# Search among crystals that contain aluminium for a given minimum optical phonon frequency

Aim: find which of 13 crystals that contain aluminium has a minimum optical phonon frequency of 90.6 cm⁻¹, within 5.0 cm⁻¹. The minimum optical phonon frequency is calculated with PBEsol in Quantum ESPRESSO, one candidate at a time. Table: bulk modulus for each candidate, from earlier calculations.

\begin{tabular}{lrr}
\hline
candidate & structure & bulk modulus (GPa) \\
\hline
Al2BSb2As & I-4m2 & 72 \\
Al4Co2NiPt & P4/mmm & 190 \\
Al3PN2 & I-4m2 & 146 \\
TiAlN2 & P-4m2 & 200 \\
Al3Ag & P-6m2 & 92 \\
AlBP2 & P3m1 & 108 \\
ZnAlPS & R3m & 82 \\
Al3InO6 & R3 & 215 \\
CdAl2O4 & spinel & 187 \\
AlGa2As2P & Imm2 & 76 \\
Al2GaInO6 & P-3m1 & 205 \\
Ti3AlB & Pm-3m & 138 \\
Al2SbP & P-4m2 & 68 \\
\hline
\end{tabular}

Guide for the search: in earlier results for crystals that contain aluminium, the minimum optical phonon frequency is mostly higher where the bulk modulus is higher. The first candidate, TiAlN2, gives 250.3 cm⁻¹. Above the target. Next candidate: Al2SbP, with a lower bulk modulus of 68 GPa. Result: 92.2 cm⁻¹. This crystal meets the target. The search is complete.